The question here is which of 9 crystals of three elements has a volume per atom of 9.362 Å³ to within 0.500 Å³. We calculate the volume per atom candidate by candidate with LDA, using Quantum ESPRESSO. For guidance we list the known mean atomic mass of each candidate:

```
candidate	mean atomic mass (u)
Si2Ge3Sn (Imm2)	65
ZrPbS3 (Pnma)	79
Al3Sb2N (P3m1)	56
Sc2AgRh (P4/mmm)	75
AlB5N6 (R3)	14
NiPdSi2 (Pmn2_1)	55
YPd3B (Pm-3m)	84
BaHfS3 (P3m1)	82
TiMoN2 (Pmm2)	43
```

Earlier results for crystals of three elements show that those with a higher mean atomic mass mostly have a larger volume per atom, and we use this to guide the choice among them.

We begin with ZrPbS3, whose volume per atom comes out at 22.330 Å³. Since the value is too high, the next candidate should have a lower mean atomic mass. We chose AlB5N6, with 14 u, and found 6.457 Å³. To bring the result up, we pick a crystal with a higher mean atomic mass, namely NiPdSi2 (55 u), and obtain 12.961 Å³. The result exceeds the target, which points to a lower mean atomic mass. We therefore take TiMoN2 (43 u) and obtain 9.411 Å³. This meets the target of 9.362 Å³ within the tolerance, so the search ends with this crystal.